## Ca3AsPO8 (R3m): setting the transverse strain by way of the strain along [1-100] under uniaxial stress

Using PET-OMat-S+D3(BJ) in UPET 0.3.1, we look for the strain along [1-100] under uniaxial stress that brings the transverse strain of Ca3AsPO8 (R3m) to 0.374 %, within 0.060 %. We're limited here, because the only settings available for a run are -2.4, -1.2, +1.2 and +2.4 %.

The first run is at +2.4 %, and it comes out at -0.551 %.
What we have so far is too low. Physics helps here: a crystal that is stretched in one direction usually shrinks across it. Following that, the next setting is +1.2 %, and it gives -0.313 %.
Drawing a straight line through the last two points puts the target near -2.3 %, so we go to -2.4 %, the closest available setting, and get 0.693 %.
The linear estimate from the last two runs is about -1.3 %. We take -1.2 %, as close as we can get, which gives 0.348 %.
That does it: at -1.2 % we get 0.348 %, which meets the target of 0.374 %, after four runs.

Putting it all in one place, the table shows the runs from above in the same order as they were carried out.

```
strain (%)  transverse strain (%)
2.4                        -0.551
1.2                        -0.313
-2.4                        0.693
-1.2                        0.348
```